Setting the pressure to obtain a given minimum direct gap for AlB3N4 (Imm2)

The aim is to find the pressure that brings the minimum direct gap of AlB3N4 (Imm2) to 2.72 eV within 0.01 eV. We calculate this with rev-vdW-DF2 in VASP 6.6.1. We use crystal structures that were previously relaxed with r2SCAN+rVV10. We compute this quantity only at 0, 1, 2 and 4 GPa.

At 0 GPa, the calculation yields 2.77 eV. Because the first run sits at an extreme setting and its value exceeds the target, every remaining candidate lies on one side. The next run uses 1 GPa and yields 2.72 eV. This run satisfies the tolerance and completes the search.